Effective electron mass of crystals of two elements: search for a target value

Calculations with TASK in VASP were made, one candidate at a time, to find which of 12 crystals of two elements had an effective electron mass of 1.96 mₑ within 0.07 mₑ. These calculations used structures relaxed previously with HSE06. Earlier calculations had already given the minimum direct gap of every candidate. These values are listed below.

| candidate | structure | minimum direct gap (eV) |
|---|---|---|
| HfS2 | Pca2_1 | 2.3 |
| GaAs | wurtzite | 1.5 |
| HfO2 | Pca2_1 | 6.0 |
| CaF2 | fluorite | 10.5 |
| BeSe | zinc blende | 6.4 |
| Nb2O5 | C2/m | 3.9 |
| ZnO | rock salt | 3.9 |
| MgSe | wurtzite | 5.1 |
| PbTe | rock salt | 1.7 |
| CdP2 | Pna2_1 | 2.4 |
| CdS | zinc blende | 2.6 |
| SiC | P6_3mc | 4.2 |

Among crystals of two elements, earlier results had shown that the effective electron mass was mostly larger where the minimum direct gap was larger. The candidates were picked with this in mind.

The first candidate was SiC, with an effective electron mass of 0.33 mₑ.

Since the value fell short of the target, CaF2, with its larger minimum direct gap of 10.5 eV, was taken next, giving 2.22 mₑ.

The result was too high. Next came HfO2, with a smaller minimum direct gap of 6.0 eV, which gave 1.98 mₑ.

This was the crystal that was sought, and the search stopped after three runs.